This search covers 14 sheets that contain germanium. The target is an energy above the bulk of 0.54 J/m², with a tolerance of 0.01 J/m², and I calculate the candidates singly with MACE-MPA-0+D3(BJ) in MACE 0.3.16.

The table below gives the mean nearest-neighbour distance of each candidate, as known from earlier calculations.

| candidate | form | mean nearest-neighbour distance (Å) |
|---|---|---|
| SiGe5P6 | 2 layers | 2.3346 |
| NaGeI3 | 2 layers | 2.8134 |
| GeSn2Se6 | 2 layers | 2.6438 |
| GeSnSe4 | 2 layers | 2.6054 |
| Ge3As2P | 2 layers | 2.4037 |
| GeP | single layer | 2.3610 |
| Ge2AsP | 2 layers | 2.4012 |
| GeSeS | single layer | 2.4704 |
| SiGeP2 | 2 layers | 2.2975 |
| GeSnSe2S2 | single layer | 2.5213 |
| GaGeTe | 2 layers | 2.5137 |
| Ge3Sb2O9 | 2 layers | 1.7922 |
| GePbAs2 | 2 layers | 2.5927 |
| Y2GeI2 | 2 layers | 2.9839 |

For sheets that contain germanium, the energy above the bulk is mostly lower where the mean nearest-neighbour distance is larger, according to earlier results. This guided my choice.

I started with Ge3Sb2O9. Its energy above the bulk comes out as 0.75 J/m².

Above target, so the next candidate is SiGeP2, with a larger mean nearest-neighbour distance of 2.2975 Å. It gives 0.54 J/m².

This crystal meets the target of 0.54 J/m², and I stopped the search here.